Our goal here is a maximum zone-centre phonon frequency without LO shift of 694.64 cm⁻¹ for Li3N (P6/mmm), within 1.00 cm⁻¹. We vary the biaxial strain in the (0001) plane and calculate each setting with PBEsol in VASP. Here the calculations cover -2, -1, 0, +1 and +2 % and no other settings.

At 0 %, our first calculation gives 687.35 cm⁻¹. That is too low, and one run doesn't tell us which way to go, so we try +1 % next, which gives 691.66 cm⁻¹. Fitting a straight line to the last two results, we land at roughly +1.7 %. The closest setting is +2 %, and there we get 696.41 cm⁻¹. Between +1 % and +2 % there is no other setting, and the target of 694.64 cm⁻¹ lies between their results. Neither is within the tolerance, so we report the closer one, +2 %, with 696.41 cm⁻¹. Linear interpolation puts the target at about +1.6 %.